The task is to find, among 8 crystals with the half-Heusler structure that contain antimony, one with a maximum zone-centre phonon frequency without LO shift of 241.11 cm⁻¹ ± 4.00 cm⁻¹. Candidates are calculated one by one with LDA in SIESTA 5.4.2.

The table below gives the mean nearest-neighbour distance of each candidate, taken from earlier calculations.

```
candidate	mean nearest-neighbour distance (Å)
CdCuSb	2.6805
YPtSb	2.8138
NbFeSb	2.5421
TaFeSb	2.5345
CdAuSb	2.8087
NbRuSb	2.6471
ScNiSb	2.5918
VFeSb	2.4667
```

Earlier results for crystals with the half-Heusler structure that contain antimony show that a larger mean nearest-neighbour distance mostly goes with a lower maximum zone-centre phonon frequency without LO shift. This guides the choice among the candidates.

The search starts with TaFeSb, whose maximum zone-centre phonon frequency without LO shift is 286.16 cm⁻¹. This is above the target. A candidate with a larger mean nearest-neighbour distance is needed, and NbRuSb (2.6471 Å) is chosen. It gives 240.28 cm⁻¹. This crystal meets the target of 241.11 cm⁻¹. The search stops here.